Which of 15 crystals that contain antimony has a density of 7.83 g/cm³, within 0.20 g/cm³? The density is calculated with PET-OMAD-S in UPET, one candidate at a time.

The following table gives the mean atomic mass, already known, for every candidate.

| candidate | structure | mean atomic mass (u) |
|---|---|---|
| GeSb | CsCl type | 97.2 |
| Ga7SbAs6 | I-4m2 | 75.7 |
| AlIn3Sb2As2 | Cm | 95.6 |
| In3Sb2As | Imm2 | 110.5 |
| AlGa2In2Sb5 | C222 | 100.5 |
| AlIn3Sb2As2 | C2 | 95.6 |
| Ag3Sb | P-6m2 | 111.3 |
| Mg4InSb | R-3m | 55.6 |
| Ga3In3Sb2AsP3 | Cm | 80.4 |
| Rb3Sb | Fm-3m | 94.5 |
| Al2InSb3 | Imm2 | 89.0 |
| GaAlSb2 | Ima2 | 85.1 |
| CdSb2 | Pna2_1 | 118.6 |
| Al3Ga3Sb4As2 | Cm | 77.2 |
| Al2SbAs | P-6m2 | 62.7 |

The choice is guided by earlier results for crystals that contain antimony, in which the density is mostly higher where the mean atomic mass is higher.

The first crystal calculated is Ag3Sb, with a density of 9.63 g/cm³. Since the result is too high, a lower mean atomic mass is required. The candidate Al2InSb3 (89.0 u) gives 4.80 g/cm³. By a straight line through the last two points, the target lies near a mean atomic mass of 103.0 u. AlGa2In2Sb5, with 100.5 u, comes closest and gives 5.38 g/cm³. Too low a value calls for a higher mean atomic mass, and In3Sb2As, with 110.5 u, is calculated next, yielding 5.67 g/cm³. On the basis of the results obtained and the rule by which the search was guided, the wanted crystal is expected to have a mean atomic mass between 110.5 u and 111.3 u. No untried candidate falls within this range, and the search is therefore closed without a match. The closest result, 9.63 g/cm³, was obtained for Ag3Sb.